Among 17 crystals of space group P4/m, we look for a volume per atom of 21.2 Å³, allowing a tolerance of 1.0 Å³. The volume per atom is computed with PET-OMAD-S in UPET, one candidate at a time. The mean atomic mass of each candidate is already known and is listed below.

\begin{tabular}{lr}
\hline
candidate & mean atomic mass (u) \\
\hline
SrHfB4C4 & 36 \\
Li2TaPO6 & 32 \\
Ni8WMo & 75 \\
BaSrCa8 & 55 \\
SrTiB4C4 & 23 \\
SrScB4C4 & 22 \\
SrZrB4C4 & 27 \\
Sr2NbWO6 & 55 \\
La4InSi4Sn & 90 \\
Li2TaNbO6 & 38 \\
Li2TaAsO6 & 37 \\
Y4Pd4SiBi & 102 \\
Li2TaVO6 & 34 \\
Cs2GeSnI6 & 122 \\
Li2WSnO6 & 41 \\
Cs2SnPbI6 & 135 \\
CrReS6 & 54 \\
\hline
\end{tabular}

The choice of the next candidate follows a tendency seen in earlier results for crystals of space group P4/m, where a higher mean atomic mass mostly goes with a larger volume per atom. The search begins with Li2TaAsO6. Its volume per atom is 10.3 Å³. The result lies below the target. Moving to a higher mean atomic mass, we calculate Ni8WMo (mean atomic mass 75 u) and find 11.3 Å³. This is too low, so a crystal with a higher mean atomic mass comes next: Y4Pd4SiBi, whose mean atomic mass is 102 u. It gives 21.0 Å³. The search thus ends with this crystal, which meets the target within the tolerance.